The target is a band gap of 2.00 eV for MoSe2 (P6_3/mmc), within 0.03 eV. I varied the number of layers and calculated each setting with HSE06@PBE in GPAW 26.7.0. The geometries come from an earlier relaxation with rVV10. That is not the method behind the values here. I can only run it at 1, 2, 3 and 4 layers.

The first run, at 3 layers, gives 1.47 eV.

The result falls short of the target. One run can't tell me which way to move, so I tried 2 layers as well. It came out at 1.65 eV.

That step went the right way but not far enough. So I went further, to 1 layer. It gives 1.98 eV.

That is close enough to the target of 2.00 eV, and I stopped there.